Calculations at the r2SCAN level with the unnamed plane-wave code were used to find the biaxial strain in the (100) plane for which the density of states near the Fermi level of Y3Ti3Al2C2 (P4mm) equals 0.680 states/eV per atom to within 0.002 states/eV per atom. The atomic positions and cell parameters had been optimized with PBE before these calculations were performed. The search is limited to the values 0, +1.5, +3 and +4.5 %, at which calculations can be performed.

At +1.5 %, a value of 0.683 states/eV per atom was obtained. The first result is above the target, so a second point at +4.5 % was calculated to find the direction of change. A value of 0.790 states/eV per atom was obtained.

The result moved away from the target. A run at 0 %, on the other side, gave 0.675 states/eV per atom. No setting was found that meets the tolerance. The results for 0 % and +1.5 %, two neighbouring settings, lie on either side of 0.680 states/eV per atom. With 0.683 states/eV per atom, +1.5 % comes closest. Interpolating linearly between the two results gives an estimate of about +0.9 %.